### Searching crystals that contain tellurium for a target band gap

This search covers 13 crystals that contain tellurium. The goal is a band gap of 3.25 eV within 0.10 eV, and candidates are calculated one after another using PBE0 in VASP 6.6.1. The structures used here were first relaxed with PBEsol. The tabulated values were then calculated on those fixed structures.

The table below gives the known mean atomic mass of each candidate.

```
candidate       structure  mean atomic mass (u)
Mg4Te2SeS            Amm2                  57.9
PbTe             P6_3/mmc                 167.4
K3TeF               Pm-3m                  52.8
Sc2GeTe4             Cmme                  96.1
Cs3TeH              Pm-3m                 105.5
ZnHgTeS              P3m1                 106.4
Ca2TeSe            P4/mmm                  71.7
MgHg4Te5            I-4m2                 146.5
K2Te         antifluorite                  68.6
MgCdTe2              P3m1                  98.0
NbTe4              P4/mcc                 120.7
Sc2Sn2Te4Se            Cm                 101.9
Ni3TeO6                R3                  40.0
```

Among crystals that contain tellurium, a higher mean atomic mass has mostly gone with a smaller band gap in earlier results, and this guides which candidate to try next.

We start with K2Te. It gives 3.70 eV. Since the value is too high, the next choice is Ca2TeSe, whose mean atomic mass of 71.7 u is higher. It yields 3.21 eV. This crystal meets the target of 3.25 eV within the tolerance, so it is the one we were looking for, found after two runs.